The aim is to find which of 9 crystals of space group I-4 has an effective hole mass of 1.5 mₑ, to within 0.1 mₑ. The effective hole mass is calculated for one candidate at a time with PBE in Quantum ESPRESSO.

The minimum direct gap of each candidate, known from earlier calculations, is listed below.

```
candidate   minimum direct gap (eV)
VBi2PO8                       2.365
Al2HgTe4                      1.081
Ca2WMoO8                      3.616
AlIn4P5                       0.916
VBi2SbO8                      2.416
La4ZnHgSe8                    1.448
Si9Sn                         1.201
VBi2AsO8                      2.462
LiCdPO4                       3.807
```

Earlier results for crystals of space group I-4 show that those with a larger minimum direct gap mostly have a larger effective hole mass, which guides the choice of candidate.

First, Al2HgTe4 is calculated: 0.3 mₑ. Too low, so VBi2PO8 is chosen next for its larger minimum direct gap of 2.365 eV. Its result is 1.1 mₑ. The value is below the target. The next candidate has a larger minimum direct gap: VBi2AsO8, at 2.462 eV, which gives 1.2 mₑ. The result falls short of the target, so a crystal with a larger minimum direct gap is needed. Ca2WMoO8, with 3.616 eV, gives 2.3 mₑ. Search closed after four runs. On the evidence gathered, the wanted minimum direct gap should lie between 2.462 eV and 3.616 eV. None of the candidates not yet calculated falls in that window. Of those calculated, VBi2AsO8 came nearest, at 1.2 mₑ.